The task is to find a formation energy of -0.9880 eV/atom, within 0.1000 eV/atom, among 9 crystals of space group Pmn2_1. Candidates are calculated one at a time using r2SCAN in VASP. For each candidate, the mean nearest-neighbour distance is known from earlier calculations and is shown below.

```
candidate   mean nearest-neighbour distance (Å)
CuAg2Pb                                   2.821
TiNbS4                                    2.403
NiRuGe2                                   2.405
CuAgSb2Se4                                2.506
CdBi2O6                                   2.119
ZrNbO4                                    2.041
YTi2CuO6                                  1.930
In2AsN                                    2.290
AlAgSe2                                   2.403
```

Candidates are chosen using a trend seen in earlier results for crystals of space group Pmn2_1. Those with a larger mean nearest-neighbour distance mostly show a higher formation energy.

First, ZrNbO4: the result is -3.2201 eV/atom. Too low. The next choice is CuAgSb2Se4, whose mean nearest-neighbour distance of 2.506 Å is larger, and its result is -0.2331 eV/atom. This is too high, so the next candidate has a smaller mean nearest-neighbour distance: In2AsN, with 2.290 Å. It gives -0.0707 eV/atom. With In2AsN, the result moved away from the target despite its mean nearest-neighbour distance. The mean nearest-neighbour distance is therefore not all that counts, and we continue. To bring the value down, the next candidate has a smaller mean nearest-neighbour distance. This is CdBi2O6 at 2.119 Å, giving -0.9188 eV/atom. The result is close enough to -0.9880 eV/atom, and this crystal completes the search.